Which of 12 point defects in crystals that contain oxygen has a change in volume per atom of 3.26 %, within 0.10 %? We calculate the change in volume per atom for one candidate at a time, with PET-OMat-S in UPET.

The table below shows the distance to the site's neighbours for each candidate, taken from earlier calculations.

```
candidate,crystal structure,defect,mean distance to neighbours (Å)
AlGa2InO6,R3,"Mg-doped, cell of 40 atoms",2.094
TiO2,Pnma,"Er-doped, cell of 24 atoms",2.152
LiLa2FeO6,R-3,"Ru-doped, cell of 40 atoms",1.937
CdSn5O6,Pmm2,"Sb-doped, cell of 24 atoms",2.112
Si2N2O,Cmc2_1,8.33% Bi,2.220
MgO,rock salt,6.25% F,2.243
Al2O3,C2/m,5.56% N,1.858
GeO2,P4_2/mnm,"F-doped, −2% biaxial strain in the (001) plane, cell of 24 atoms",2.051
Li2TaNbO6,R3,"Sn-doped, cell of 40 atoms",2.105
AlIn3O6,R3,"Ge-doped, cell of 40 atoms",1.985
HfTi3O8,Pm,"N-doped, cell of 24 atoms",1.988
SiGeO4,Cc,16.7% Al,1.750
```

The choice follows a trend from earlier results for point defects in crystals that contain oxygen: a larger distance to the site's neighbours mostly comes with a larger change in volume per atom.

Ru-doped LiLa2FeO6 goes first. It gives 1.27 %.

The value falls short. We choose Sb-doped CdSn5O6, whose distance to the site's neighbours of 2.112 Å is larger. The calculation yields -0.06 %.

The result for Sb-doped CdSn5O6 moves away from the target. This goes against the rule of thumb. So the distance to the site's neighbours is not all that counts. The search goes on. We need a higher value, so we move to a larger distance to the site's neighbours. MgO with 6.25% F has 2.243 Å and gives 3.19 %.

This crystal fits the target of 3.26 %. We end the search here.